### Finding a target elastic constant C33 among crystals of space group P3m1 that contain ruthenium

The aim was to find, among 11 crystals of space group P3m1 that contain ruthenium, one whose elastic constant C33 is 506.8 GPa to within 10.0 GPa. I used PET-OMat-S in UPET 0.3.1 and calculated one candidate at a time.

The following table shows, for every candidate, the formation energy known from earlier calculations.

```
candidate  formation energy (eV/atom)
CoNiRuSi6                      −0.371
CoIrRu                          0.094
NiRhRu2                         0.046
CoNiRu2                         0.117
NiPtRuSi6                      −0.376
Co2RhRu                         0.089
CoPdRuSi6                      −0.325
CoIrRuSi6                      −0.395
CoPtRuSi6                      −0.402
NiIrRu                          0.071
Al3NiCuRu                      −0.510
```

For crystals of space group P3m1 that contain ruthenium, earlier results indicate that a higher formation energy mostly goes with a higher elastic constant C33, and I chose the candidates with this in mind. The first candidate is CoPdRuSi6, and its elastic constant C33 comes out as 199.9 GPa. Since the result is too low, the next candidate has a higher formation energy. I chose CoIrRu (0.094 eV/atom), which gives 509.3 GPa. This crystal meets the target of 506.8 GPa, and I ended the search here.